As (bcc): determination of the volume per atom required for a specified pressure

The aim is to establish, by PBEsol calculations in the unnamed code, the volume per atom at which the pressure of As (bcc) equals -0.3 GPa to within 0.8 GPa. Runs are limited to 15.956, 16.682, 17.407, 18.132 and 18.463 Å³, and no intermediate settings are available.

At 15.956 Å³ the result is 15.9 GPa. With the current result too high, the search moves to 17.407 Å³, because a smaller volume means a higher pressure. The new value is 4.2 GPa. The last two runs, joined by a straight line, point to about 17.97 Å³. The run at 18.132 Å³, the nearest available, gives 0.0 GPa. The value falls within tolerance, which concludes the search after three runs.